I want to know at which pressure the volume per atom of ZrAl3 (I4/mmm) reaches 16.54 Å³, within 0.06 Å³. I answer this with PET-OMat-S calculations in UPET 0.3.1. The available runs cover 0, 2, 4, 6 and 8 GPa and nothing in between.

Starting at 0 GPa, I obtain 17.45 Å³. With the value too high, I used what is known from physics: pressure lowers the volume per atom. That pointed me to 2 GPa, and the run gave 17.12 Å³.

The linear estimate from the last two points is 5.5 GPa. I take 6 GPa as the nearest available setting. It gives 16.52 Å³. That is within the tolerance, so I ended the search here after three runs.